For CaMnSi (P4/nmm), the thickness of a film with (100) faces is varied until the work function reaches 3.297 eV within 0.030 eV. Each run is a PBEsol calculation in Quantum ESPRESSO. No values are stored for settings other than 3.9, 5.8, 7.8 and 9.7 Å.

The search opens with a run at 9.7 Å, which gives 3.403 eV.

A first run at the edge of the range gave a value that was too high. Because settings remain on one side only, 7.8 Å is tried next. It gives 3.282 eV. That result is close enough to 3.297 eV, and the search stops after two runs.